### A screen of crystals of space group I4/mmm by mean nearest-neighbour distance

The candidates are 13 crystals of space group I4/mmm, and the target is a mean nearest-neighbour distance of 2.789 Å, within 0.030 Å. Calculations with r2SCAN in VASP treat them one at a time. The table gives the known mean atomic mass of every candidate.

\begin{tabular}{lr}
\hline
candidate & mean atomic mass (u) \\
\hline
BaCu2S2 & 65.7 \\
ZrTi2N3 & 38.2 \\
Cu2CN2 & 33.4 \\
ScNi2Ge2 & 61.5 \\
CaRu2P2 & 60.8 \\
MgPd3 & 85.9 \\
YAl8Cu4 & 43.0 \\
Ag2Sb2Te3Se & 115.1 \\
TlNi2Se2 & 95.9 \\
Nb2VCN2 & 46.1 \\
LuRu2Si2 & 86.7 \\
Mg6CdO7 & 26.4 \\
InAu4Sn2Sb & 157.7 \\
\hline
\end{tabular}

Earlier results show a trend among crystals of space group I4/mmm: the mean atomic mass and the mean nearest-neighbour distance mostly rise together, so a higher mean atomic mass points to a larger mean nearest-neighbour distance. The candidates are chosen accordingly. The first candidate is CaRu2P2, with a mean nearest-neighbour distance of 2.492 Å. The value is too low, which points to a higher mean atomic mass. The next candidate, MgPd3 at 85.9 u, gives 2.772 Å. This is the crystal that matches 2.789 Å, found after two runs.